### Screening crystals of space group C2/m for a wanted band gap

Out of 8 crystals of space group C2/m, we want the one with a band gap of 1.6 eV within 0.1 eV. The band gap comes from PBE calculations in VASP, done candidate by candidate. Before starting, it helps to have the formation energy of each candidate at hand. These values come from earlier calculations:

```
candidate    formation energy (eV/atom)
MnGeS2                          −0.3500
Ti2SiGe                         −0.4965
Sr2ScTaO6                       −3.2156
Cs2Ni2PdSe4                     −0.6976
NaLaSn2O6                       −2.0267
TiGe3O8                         −1.9496
LiHf2BiO6                       −2.5940
Ta3Nb2C5                        −0.6406
```

Among crystals of space group C2/m, a higher formation energy mostly goes with a smaller band gap, according to earlier results. This tells us where to look first.

We start with Ta3Nb2C5, which gives 0.0 eV. Too low. The next candidate is TiGe3O8, with a lower formation energy of −1.9496 eV/atom, and it gives 1.6 eV. That meets the target of 1.6 eV within the tolerance, and the search stops here.